The aim is the biaxial strain in the (0001) plane at which TaPtSe2S2 (P-3m1) has a density of 8.43 g/cm³ (tolerance 0.01 g/cm³). Runs were done with PBE+D3(BJ) in VASP. Only -1, -0.5, 0, +0.5 and +1 % can be run, and nothing in between.

The initial calculation at +0.5 % gives 8.38 g/cm³. The value so far is too low. Since stretching a crystal usually lowers its density, the next setting to try is -0.5 %, which gives 8.46 g/cm³. From a linear estimate the target lies at about -0.12 %, so next is 0 %, the closest available. It gives 8.42 g/cm³. This meets the target within the tolerance. Total: three runs.